## Identification of a crystal with the required maximum gap near the Fermi level among point defects in crystals that contain phosphorus

Among 9 point defects in crystals that contain phosphorus, one with a maximum gap near the Fermi level of 0.59 eV within 0.10 eV is searched for. Each candidate is calculated in turn with PBEsol using Quantum ESPRESSO 7.5.

From previous calculations, the distance to the site's neighbours is available for each candidate. These values are given below.

```
candidate  crystal structure                                                                defect  mean distance to neighbours (Å)
Ga4As3P                   Cm                                                                25% Si                           2.3918
NbPO5                 P4/nmm                                            Sn-doped, cell of 28 atoms                           2.0375
Al2AsP                   R3m  Ge-doped, +0.5% biaxial strain in the (0001) plane, cell of 28 atoms                           2.4475
B5As2P3                 Imm2                                             S-doped, cell of 30 atoms                           2.0020
AlGaInP3                Imm2                                            Ge-doped, cell of 30 atoms                           2.5082
AlGaAsP                  R3m                                            Cd-doped, cell of 28 atoms                           2.5533
B2PN                   P-4m2                                                                 25% S                           1.9209
Sr2PH                   P3m1                                            Ba-doped, cell of 36 atoms                           3.0668
TlPF6                   R-3m                                            Pb-doped, cell of 32 atoms                           3.0813
```

In choosing among the candidates, use is made of the observation that, for point defects in crystals that contain phosphorus, a larger distance to the site's neighbours mostly goes with a larger maximum gap near the Fermi level.

The search starts with Pb-doped TlPF6, for which 4.87 eV is obtained. Too high. A smaller distance to the site's neighbours is chosen next, that of B2PN with 25% S (1.9209 Å), which yields 0.31 eV. From a straight line through the two latest results, a distance to the site's neighbours of about 1.9922 Å is expected. Of the remaining crystals, S-doped B5As2P3 (2.0020 Å) is nearest, giving 0.83 eV. The search is recorded as unsuccessful after three runs. The distance to the site's neighbours of the wanted crystal should lie between 1.9209 Å and 2.0020 Å, as inferred from the results and the rule that guided the search. Among the untried candidates, none has a distance to the site's neighbours in that range. Of the computed crystals, S-doped B5As2P3 came closest, at 0.83 eV.